**Screening sheets that contain bismuth for a target ionisation energy**

We searched among 13 sheets that contain bismuth for one with an ionisation energy of 5.0 eV, within 0.1 eV, calculating the ionisation energy with LDA in CP2K for one candidate at a time. The table below lists the mean nearest-neighbour distance of each candidate, as known from earlier calculations.

```
candidate                       form  mean nearest-neighbour distance (Å)
Bi2PICl2                    2 layers                                 2.73
GeBi2Te4                single layer                                 2.99
Bi2Sb2Se5S              single layer                                 2.81
Ge2Bi2S5                single layer                                 2.68
Bi3SbTe6                single layer                                 3.03
BiSbTe3                     3 layers                                 3.04
Bi3SbTe4Se2             single layer                                 2.92
Bi2Se3       turned 180°, Se over Bi                                 2.88
GaBiTe2Se               single layer                                 2.60
ScBiTe2Se               single layer                                 2.85
Bi2Te2S                     2 layers                                 2.96
BiSbBr2O2               single layer                                 2.53
Bi2TeSe2                    2 layers                                 2.92
```

Earlier results for sheets that contain bismuth show that those with a larger mean nearest-neighbour distance mostly have a lower ionisation energy, and this trend guided the choice among the candidates.

The initial calculation, for ScBiTe2Se, gives 5.6 eV.

As the value lies above the target, the search continued with Bi3SbTe6, which has a larger mean nearest-neighbour distance of 3.03 Å and gives 5.4 eV.

This is above the target, so we turned to a crystal with a larger mean nearest-neighbour distance, namely BiSbTe3 (3.04 Å), which gives 5.0 eV.

For BiSbTe3, we obtain 5.0 eV, which meets the target, so no further candidates were calculated beyond the three runs already made.